The question addressed here is which of 13 crystals of space group Cmmm reaches a formation energy of -1.778 eV/atom, allowing a deviation of 0.100 eV/atom. Candidates were calculated singly with MACE-MPA-0 in MACE 0.3.16.

The following table lists the mean nearest-neighbour distance of each candidate, taken from earlier calculations.

| candidate | mean nearest-neighbour distance (Å) |
|---|---|
| Hf2TaN | 2.1812 |
| Ti4CN3 | 2.1198 |
| IrRu3O8 | 1.9778 |
| NbWSi4 | 2.6371 |
| Sr3ZrHf2O9 | 2.2326 |
| TiSi | 2.6070 |
| MnCd2Re5Ge4 | 2.6086 |
| BaSrHf2O6 | 2.2344 |
| TaSO | 2.1942 |
| NbOsO4 | 2.0255 |
| Zr4CN | 2.2857 |
| CoPdIr2Si8 | 2.3807 |
| LaNiPd4 | 2.6947 |

For crystals of space group Cmmm, earlier results indicate that the formation energy is mostly higher where the mean nearest-neighbour distance is larger. The choice of candidates follows this tendency.

1. The search begins with Ti4CN3, which gives -1.588 eV/atom.
2. As the result exceeds the target, the search moves to a smaller mean nearest-neighbour distance. The next candidate, NbOsO4 (2.0255 Å), yields -1.794 eV/atom.

This is the crystal that was looked for, and the search concludes after two runs.